I searched for the biaxial strain in the (10-10) plane that gives AlGaSbAs (R3m) a mean nearest-neighbour distance of 2.527 Å, accepting a deviation of 0.002 Å. All runs used PBEsol with VASP. Calculations can only be run at the following settings: -2, -1, 0, +1 and +2 %.

At 0 %, the calculation gives 2.508 Å. Because stretching a crystal usually moves its atoms apart, and the current value is too low, the appropriate next step is +2 %. The run there gives 2.527 Å. This agrees with 2.527 Å within the tolerance, so no further runs are needed.